To find which of 14 crystals of space group R-3m that contain nitrogen reaches a band gap of 2.546 eV within 0.100 eV, calculations with revPBE in FLEUR are made candidate by candidate. Before these calculations, the structures were relaxed with another method, PBEsol.

Already known for each candidate is the mean atomic mass, given in the following table.

| candidate | mean atomic mass (u) |
|---|---|
| TaNb3N4 | 64.5 |
| Zr4CN3 | 52.4 |
| Si3Ge3N8 | 29.6 |
| Nb4MoN5 | 53.8 |
| SrHfN2 | 73.5 |
| GaAlN2 | 31.2 |
| SrCN2 | 31.9 |
| ZrTiN2 | 41.8 |
| SrZrN2 | 51.7 |
| AlBN2 | 16.5 |
| ScInN2 | 46.9 |
| Si5GeN8 | 23.2 |
| Zr2Ti3N5 | 39.6 |
| InAlN2 | 42.5 |

Among crystals of space group R-3m that contain nitrogen, a higher mean atomic mass has mostly gone with a smaller band gap in earlier results, and this guides the search. The search starts with ScInN2, which gives 1.935 eV. Since the result is too low, the next candidate has a lower mean atomic mass. This is ZrTiN2, at 41.8 u, and it gives 0.000 eV. Here the rule of thumb fails: ZrTiN2 moved the result away from the target, and the mean atomic mass is clearly not all that counts. The search proceeds. With the result below the target, AlBN2 is chosen for its lower mean atomic mass of 16.5 u. It gives 2.705 eV. By a linear estimate from the last two results, the target corresponds to a mean atomic mass of about 18.0 u. The closest remaining candidate, Si5GeN8 at 23.2 u, gives 2.547 eV. Since this is within the tolerance of the target value, this crystal is the one that was looked for, found after four runs.